I want the strain along [001] under uniaxial stress that brings the uniaxial stress of PbTiO3 (P4mm) to 0.5 GPa, within 0.1 GPa, and I find it through PBE calculations in VASP. The workflow only runs at a fixed set of settings, so I can choose among -1.6, -0.8, +0.8 and +1.6 % and no other values.

Starting at -0.8 %, I get -0.2 GPa.

At this point the result was too low. It is known that more stretching needs more tensile stress, so the next run used +1.6 % and gave 0.5 GPa. With that, the target is met and no further runs are needed.